Which of 12 crystals that contain barium has a formation energy of -3.1365 eV/atom within 0.1000 eV/atom is determined by MACE-MPA-0 calculations in MACE, one candidate at a time.

The volume per atom of each candidate is known from earlier calculations:

```json
[
  {"candidate": "Ba2PbO4", "structure": "Pbam", "volume per atom (Å³)": 18.5},
  {"candidate": "Ba7CaZr8O24", "structure": "Pm-3m", "volume per atom (Å³)": 15.3},
  {"candidate": "BaSrHfSnO6", "structure": "F-43m", "volume per atom (Å³)": 14.3},
  {"candidate": "Ba3SrSc2Nb2O12", "structure": "P4mm", "volume per atom (Å³)": 14.4},
  {"candidate": "BaGaNi2Si", "structure": "I4mm", "volume per atom (Å³)": 20.5},
  {"candidate": "Ba4SO3", "structure": "Pm-3m", "volume per atom (Å³)": 25.3},
  {"candidate": "Ba2ScNbSe6", "structure": "Fm-3m", "volume per atom (Å³)": 28.1},
  {"candidate": "BaZrAl4Si2Ge2", "structure": "P2/m", "volume per atom (Å³)": 21.4},
  {"candidate": "Ba2HfTe4", "structure": "I4/mmm", "volume per atom (Å³)": 38.6},
  {"candidate": "BaSc2TiO6", "structure": "R32", "volume per atom (Å³)": 13.7},
  {"candidate": "Ba2CdS3", "structure": "Pnma", "volume per atom (Å³)": 29.1},
  {"candidate": "Ba2LuRuO6", "structure": "Fm-3m", "volume per atom (Å³)": 14.6}
]
```

In crystals that contain barium, earlier results link a larger volume per atom mostly to a higher formation energy. This trend guides which candidate comes next. We start with BaZrAl4Si2Ge2, which gives -0.2102 eV/atom. Too high, so we move to a smaller volume per atom: BaSc2TiO6, with 13.7 Å³, gives -3.1638 eV/atom. This is within tolerance of the target, -3.1365 eV/atom, so this crystal is the one sought. The search took two runs.